# Solution: choosing the biaxial strain in the (001) plane that gives AlGa2As3 (Imm2) its wanted volume per atom

The task is to find the biaxial strain in the (001) plane at which AlGa2As3 (Imm2) has a volume per atom of 24.49 Å³, within 0.06 Å³. The runs use PET-OMat-S in UPET. Runs can be done only at 0, +1.5, +3 and +4.5 %.

A first calculation at +1.5 % yields 24.11 Å³.

Known from physics: stretching a crystal usually gives it more volume. With the current value too low, the search moves to +3 % and obtains 24.48 Å³. The search therefore ends here, after two runs, with a result close enough to 24.49 Å³.